SrCu2O3 (Cmmm): finding the biaxial strain in the (001) plane that gives the wanted mean nearest-neighbour distance

We look for the biaxial strain in the (001) plane at which the mean nearest-neighbour distance of SrCu2O3 (Cmmm) reaches 2.004 Å, within 0.002 Å, and answer this with SevenNet-l3i5 calculations in SevenNet. We restrict the search to -3, -2, -1 and 0 %, since the setup allows runs at these settings only.

We start at 0 % and get 2.030 Å. The current value is too high, and stretching a crystal usually moves its atoms apart. The next run therefore uses -1 % and returns 2.018 Å. Drawing a straight line through the last two results, we expect the target at about -2.2 %. The closest setting we can use is -2 %, which gives 2.004 Å. This falls within the tolerance, which completes the search in three runs.